## Tuning the minimum direct gap of Li2S3N2O3 (C2) by strain along [100] under uniaxial stress

I need the strain along [100] under uniaxial stress at which Li2S3N2O3 (C2) has a minimum direct gap of 0.95 eV, with a tolerance of 0.01 eV. To find it I ran PBE calculations in VASP at several settings. I did not relax the structures in this step. They had been relaxed with LDA beforehand. The settings open to me are -1, 0, +1 and +2 %. Nothing in between can be run.

The first run, at 0 %, gives 1.01 eV. Too high. A single run gives no direction, so I added a run at −1 % and got 0.95 eV. That is within tolerance, so I stopped there.